Which of the crystals of space group P4/mmm meets a target bulk modulus

The aim is to find, among 13 crystals of space group P4/mmm, one with a bulk modulus of 75.77 GPa, give or take 6.00 GPa. Candidates are calculated one by one with PBE in the unnamed code.

Each candidate's mean nearest-neighbour distance is available from earlier work, summarised here:

| candidate | mean nearest-neighbour distance (Å) |
|---|---|
| SrSn2PbO6 | 2.2243 |
| HfTaC2 | 2.2740 |
| BaEuO2 | 2.6735 |
| LiZnCu2 | 2.6136 |
| SrGe2PbO6 | 2.0922 |
| Sr2ZrHfO6 | 2.2500 |
| KLaHf2O6 | 2.2270 |
| TiAu2MoO6 | 2.0679 |
| WMoO6 | 1.9102 |
| BaNb2PbO6 | 2.2203 |
| Na2CaIN | 2.6260 |
| YCd4PO4 | 2.3438 |
| FeHgPt2 | 2.7066 |

For crystals of space group P4/mmm, earlier data suggest the mean nearest-neighbour distance and the bulk modulus mostly move in opposite directions: a larger mean nearest-neighbour distance usually means a lower bulk modulus. This steers the search.

First up is Sr2ZrHfO6, which gives 155.89 GPa. Too high, so the next pick has a larger mean nearest-neighbour distance. That is LiZnCu2, at 2.6136 Å, and it comes out at 83.12 GPa. A linear estimate from the last two results points to a mean nearest-neighbour distance of about 2.6503 Å. The closest remaining candidate is BaEuO2 (2.6735 Å), which gives 78.43 GPa. This is the crystal we were looking for, found after three runs.